We want to find, among 12 crystals that contain rubidium, a crystal whose band gap is 7.58 eV, allowing 0.10 eV. The band gap is calculated for one candidate after another with revTPSS in VASP. The crystal structures were relaxed beforehand with PBEsol.

The table below lists the known mean atomic mass of each candidate.

```
candidate,structure,mean atomic mass (u)
RbInCu2O4,Amm2,48.92
CsRbH2,R-3m,55.10
Rb2AgSbO4,P2_1/m,58.07
RbYCdN2,Ima2,62.96
Rb2HgBiF6,Fm-3m,69.45
Rb4GeS4,P-43m,60.30
Rb2PdCl4,P4/mmm,59.88
RbYCdN2,P-4m2,62.96
Rb2AgPO4,P2_1/m,46.72
RbReN2F2,C2/c,56.28
RbYF4,R-3m,41.73
Rb2AgAsO4,P2_1/m,52.22
```

Earlier results for crystals that contain rubidium show that those with a higher mean atomic mass mostly have a smaller band gap, and this guides the choice. For Rb2AgPO4, the first candidate, the band gap is 2.32 eV. That is too low, so we turn to a crystal with a lower mean atomic mass: RbYF4, whose mean atomic mass is 41.73 u. It gives 7.56 eV. That matches the target of 7.58 eV, so this crystal is the one sought.